### A crystal with a chosen electron affinity among films that contain oxygen

I looked for a crystal with an electron affinity of 5.6 eV, within 0.1 eV, among 11 films that contain oxygen, working through them one at a time with r2SCAN+D3(BJ) in the unnamed plane-wave code.

The table below lists the band gap of each candidate, taken from earlier calculations.

```
candidate        crystal structure    film  band gap (eV)
Al3GaO6(11-20)                 R-3   9.8 Å          4.281
ZrTiO4(100)                  I-4m2   9.7 Å          2.770
SnO2(001)                   rutile   9.7 Å          1.252
RbSrCO3F(11-20)              P-6m2   7.9 Å          4.198
LaSbO4(001)                   Pbcn   7.7 Å          2.836
ZnGeO3(10-11)                  R-3  16.5 Å          2.475
LaScO3(100)                   Pnma  11.5 Å          4.045
ScAlO3(11-20)                  R3c  10.2 Å          4.482
Nb2O5(010)                    Pmmn  12.9 Å          1.737
ZrO2(101)                 P4_2/nmc  14.7 Å          4.173
ZnAlInO4(11-20)                R3m   8.2 Å          2.279
```

Earlier results for films that contain oxygen show that those with a larger band gap mostly have a smaller electron affinity, and I used this to guide the choice.

My first choice was ZrO2(101), and its electron affinity turned out to be 2.9 eV.

That is too low, so next I took a crystal with a smaller band gap: Nb2O5(010), whose band gap is 1.737 eV. It gave 4.3 eV.

Being too low, the result pointed to a crystal with a smaller band gap. That was SnO2(001), at 1.252 eV, with a result of 5.6 eV.

That matches 5.6 eV, so this crystal is the one the search was after.